The aim is to find which of 13 films with (10-10) faces has a surface energy of 0.704 J/m², to within 0.100 J/m². The surface energy is calculated for one candidate at a time with PBE in the unnamed code.

The mean nearest-neighbour distance of each candidate is known from earlier calculations and is listed below.

| candidate | crystal structure | film | mean nearest-neighbour distance (Å) |
|---|---|---|---|
| ZrTi2C3(10-10) | P-3m1 | 8.2 Å | 2.084 |
| CuPd3Sn4(10-10) | P-3m1 | 7.1 Å | 2.656 |
| Mn3CdTe4(10-10) | P-3m1 | 7.3 Å | 2.790 |
| PtBi2(10-10) | P31m | 17.3 Å | 2.778 |
| TaW2(10-10) | CdI2 type | 11.8 Å | 2.667 |
| Ga6Sb3AsP2(10-10) | P31m | 18.7 Å | 2.469 |
| PdPtSi(10-10) | P-62m | 16.8 Å | 2.438 |
| Al5GaAs6(10-10) | P31m | 12.1 Å | 2.455 |
| Na3LiI4(10-10) | R-3m | 6.5 Å | 2.905 |
| Zr3HfNb2C3N3(10-10) | P31m | 4.8 Å | 2.080 |
| TiCoSi(10-10) | P-62m | 20.9 Å | 2.410 |
| PdTe2(10-10) | CdI2 type | 14.2 Å | 2.685 |
| PtSn3Te8(10-10) | P-3m1 | 3.7 Å | 2.851 |

Among films with (10-10) faces, a larger mean nearest-neighbour distance has mostly gone with a lower surface energy in earlier results. This trend is used to choose which candidate to try.

First to be calculated is Zr3HfNb2C3N3(10-10), with a surface energy of 2.742 J/m².

The result lies above the target. The next choice, Ga6Sb3AsP2(10-10), has a larger mean nearest-neighbour distance of 2.469 Å and gives 0.324 J/m².

Drawing a straight line through the two latest results gives a mean nearest-neighbour distance of about 2.408 Å. TiCoSi(10-10), with 2.410 Å, is the nearest of those remaining and gives 2.805 J/m².

A straight line through the two most recent results gives an estimated mean nearest-neighbour distance of 2.460 Å for the target. Al5GaAs6(10-10), whose mean nearest-neighbour distance of 2.455 Å is the nearest available, gives 0.643 J/m².

That matches the target of 0.704 J/m² to within tolerance, so this crystal is the one sought, found after four runs.